# Which of the crystals of space group R-3m has the wanted minimum direct gap

We look for a crystal among 9 crystals of space group R-3m with a minimum direct gap of 1.0 eV, to within 0.1 eV. Each candidate is calculated separately, using PBE in CP2K. Before these calculations, the structures had been relaxed with LDA. The following table gives the known mean atomic mass of each candidate.

| candidate | mean atomic mass (u) |
|---|---|
| Sc4GaN5 | 32 |
| LiGaO2 | 27 |
| K2TaNbO6 | 45 |
| Sc4InN5 | 36 |
| Li5Br2Cl3 | 30 |
| ScGaN2 | 36 |
| RbScO2 | 41 |
| CsPt2Se3 | 127 |
| Pb2TeSe | 155 |

For crystals of space group R-3m, earlier results suggest that the minimum direct gap is mostly smaller when the mean atomic mass is higher. The choice of candidates follows this trend.

The search begins with K2TaNbO6, whose minimum direct gap is 1.8 eV. Too high, so we choose a higher mean atomic mass. The next candidate is CsPt2Se3 (127 u), which gives 1.0 eV. This is the crystal the search was looking for.